Using PBEsol in the unnamed plane-wave code, we search for the biaxial strain in the (0001) plane that brings the mean nearest-neighbour distance of Ga3In2As5 (R3m) to 2.479 Å, accepting any result within 0.001 Å. The setup allows runs at -0.75, 0, +0.75 and +1.5 % only, and nothing in between.

A first run at 0 % yields 2.484 Å.

Our current value was too high. Physics helps here: stretching a crystal usually moves its atoms apart. That fixes the side of the next setting, −0.75 %, and the run there gave 2.479 Å. That meets the target of 2.479 Å within the tolerance, which ends the search after two runs.